At which biaxial strain in the (0001) plane does the density of Ga4InN5 (R-3m) reach 7.51 g/cm³, within 0.01 g/cm³? This was determined by PET-OMat-S calculations in UPET 0.3.1. The available settings are limited to -1, -0.5, 0, +0.5 and +1 %.

Starting at 0 %, the calculation returns 7.39 g/cm³.

The result up to this point is too low. Given that stretching a crystal usually lowers its density, the setting -1 % is taken next, and it gives 7.51 g/cm³.

This result is close enough to the target, within the stated tolerance, and the search ends at this point.